CaCoSi2O6 (C2/c): strain along [010] under uniaxial stress required for a target uniaxial stress

At which strain along [010] under uniaxial stress does the uniaxial stress of CaCoSi2O6 (C2/c) come to 1.1 GPa, within 0.2 GPa? This is determined with PBEsol in VASP 6.6.1. Calculations are available only at -2, -1, +1 and +2 %.

At −1 %, the first run yields −1.2 GPa. The result is too low. It is known that more stretching needs more tensile stress, which points to +1 %. The run at +1 % gives 1.2 GPa. This lies within tolerance, so the search stops after two runs.